A search of crystals of space group P2/m for a given effective electron mass

We look for an effective electron mass of 0.733 mₑ, within 0.030 mₑ, among 11 crystals of space group P2/m. Each candidate gets its own PBEsol calculation in SIESTA. The table lists the minimum direct gap of each candidate from earlier calculations.

```
candidate  minimum direct gap (eV)
Mg3Zn3N4                       1.0
Ca3Mg3N4                       0.4
HfSi2GeO8                      1.8
ZrSi3O8                        1.2
ZrSi2GeO8                      1.3
Ti3SiO8                        1.4
GeSn3O8                        0.3
Si3SnO8                        2.6
TiSi3O8                        1.1
Y2ScGaN4                       0.4
YSc2InN4                       0.7
```

For crystals of space group P2/m, minimum direct gap and effective electron mass mostly rise together in earlier results. A larger minimum direct gap thus points to a larger effective electron mass. This rule is limited to crystals of space group P2/m.

The first candidate is Ti3SiO8. Its effective electron mass comes out at 0.932 mₑ.

The result is above the target, so we pick a crystal with a smaller minimum direct gap. This is Mg3Zn3N4, with 1.0 eV. It yields 0.200 mₑ.

A straight line through the two latest results hits the target at a minimum direct gap of roughly 1.3 eV. The best match left is ZrSi2GeO8 with 1.3 eV. Its value is 0.680 mₑ.

The search ends without a match. The results so far and the search rule place the wanted minimum direct gap between 1.3 eV and 1.4 eV. None of the untried candidates falls in that range. The closest result was 0.680 mₑ, for ZrSi2GeO8.